### Searching crystals of three elements for one with the wanted minimum direct gap

Here is the search for a minimum direct gap of 2.41 eV, within 0.20 eV, among 10 crystals of three elements. The minimum direct gap was calculated for one candidate at a time, with LAK in VASP. Bear in mind that the structures were relaxed with a different method, PBE, before these runs.

We already have the mean atomic mass for all of them, as listed here.

| candidate | structure | mean atomic mass (u) |
|---|---|---|
| MgZnO2 | R3m | 30.4 |
| AlGa3Sb4 | P-43m | 90.4 |
| In4As3P | Pmm2 | 89.4 |
| BaTiO3 | cubic perovskite | 46.6 |
| LiScF4 | R-3m | 21.3 |
| GeSn2N4 | Pm | 52.3 |
| AlInP2 | R3m | 50.9 |
| Rb2Pd3S4 | Fddd | 68.7 |
| YAlO3 | R-3c | 32.8 |
| SiGeO4 | P2_1 | 27.5 |

Among crystals of three elements, a higher mean atomic mass usually goes with a smaller minimum direct gap, at least in earlier results. That steered which candidates I picked. The first candidate was SiGeO4, with a minimum direct gap of 4.70 eV. Too high, so I moved to a crystal with a higher mean atomic mass, namely GeSn2N4 (52.3 u), which gave 0.85 eV. A linear estimate from the last two points suggests a mean atomic mass of roughly 42.3 u. The closest remaining candidate is BaTiO3 at 46.6 u, which gave 2.45 eV. So this is the crystal in question, and the search ended after three runs.